At which biaxial strain in the (001) plane does the volume per atom of Co2NiPt3 (C2/m) come to 12.85 Å³, within 0.01 Å³? The following runs with PBEsol in VASP 6.6.1 settle this. Runs are limited to -1.5, -1, -0.5 and 0 %, and no other setting can be chosen.

At 0 %, the first calculation gives 13.04 Å³. So far the result is too high, and stretching a crystal usually gives it more volume. The search therefore moves to −1 %, on the side that corrects this, and obtains 12.91 Å³.

From a straight line through the last two points, the target should lie near −1.46 %. The nearest setting we can use is −1.5 %, and it gives 12.85 Å³. With 12.85 Å³ at −1.5 %, the target is met, after three runs.